### Target band gap: candidates from crystals of space group Cm

Which of these 10 crystals of space group Cm comes to a band gap of 1.286 eV within 0.070 eV? Candidates are taken one at a time, with LAK calculations in VASP. The crystal structures had been relaxed beforehand with PBEsol. Each candidate's mean atomic mass is already on hand and is given in the table below.

\begin{tabular}{lr}
\hline
candidate & mean atomic mass (u) \\
\hline
AlGaIn2N4 & 48 \\
Al2In6Sb7As & 104 \\
Y2ScAlGaN5 & 39 \\
Al2SiGeO7 & 24 \\
GaIn2P3 & 65 \\
MgSiO3 & 20 \\
InAuPd3 & 126 \\
Cd3HgTe4 & 131 \\
Al3In2Sb2As3 & 78 \\
Cs4As3Cl3 & 86 \\
\hline
\end{tabular}

Previous results suggest that, for crystals of space group Cm, the band gap is mostly smaller where the mean atomic mass is higher. Candidates are picked with this in mind.

1. The first candidate is Y2ScAlGaN5, and its band gap comes out as 1.659 eV.
2. Above target, hence a candidate with a higher mean atomic mass: AlGaIn2N4, with 48 u, giving 1.248 eV.

That is the one. Two runs in all.